# Finding the pressure that gives Sb4P3I3 (Pm) a chosen lattice parameter b

The aim is to find the pressure at which Sb4P3I3 (Pm) has a lattice parameter b of 3.852 Å, within 0.004 Å. The runs were made with PBEsol in VASP. Calculations can be run only at the settings 0, 1, 2, 3 and 4 GPa, so the answer has to be taken from among these values.

A first run is made at 0 GPa. It gives 3.939 Å. Here the value is too high, and pressure usually shortens the lattice parameters. This points to 1 GPa as the next setting, which yields 3.912 Å. Drawing a straight line through the two latest points puts the target at roughly 3.2 GPa. At 3 GPa, the nearest available setting, the result is 3.868 Å. A straight line through the last two runs reaches the target at about 3.7 GPa. The nearest available setting is 4 GPa, which gives 3.852 Å. The result lies within the tolerance, and the search stops here.

The table below lists every run described above, in the order in which it was made.

```json
[
  {"pressure (GPa)": 0, "b (Å)": 3.939},
  {"pressure (GPa)": 1, "b (Å)": 3.912},
  {"pressure (GPa)": 3, "b (Å)": 3.868},
  {"pressure (GPa)": 4, "b (Å)": 3.852}
]
```